Searching among crystals of three elements for a given minimum direct gap

Calculations with TASK, carried out in VASP 6.6.1 for one candidate after another, are used to find which of 14 crystals of three elements has a minimum direct gap of 5.117 eV within 0.100 eV. The structures used here are those obtained from a preceding relaxation with r2SCAN. The following table gives the mean atomic mass, known already, for all candidates.

```
candidate  structure  mean atomic mass (u)
CuSbS2          Pnma                    62
SrMg2As2       P-3m1                    57
AlInAs2          R3m                    73
RbIrS2          R-3m                    85
CaHgO2          R-3m                    68
ScNbO4          P2/c                    34
Zn5Te4Se          Cm                    92
ZnSnO3           R-3                    46
ScInN2          C2/m                    47
NbAlO4          P2/c                    31
AlCuO2      P6_3/mmc                    31
ZrTiO4            Pc                    34
YScN2           Pmmn                    40
TiZnF6           R-3                    28
```

For crystals of three elements, earlier results link a higher mean atomic mass to a smaller minimum direct gap in most cases. The choice of the next candidate follows this rule. Calculated first, ScInN2 has a minimum direct gap of 2.298 eV. With the last value too low, TiZnF6 is taken next, as its mean atomic mass (28 u) is lower. The calculation yields 5.052 eV. Here the target of 5.117 eV is met, and the crystal in question has been found after two runs.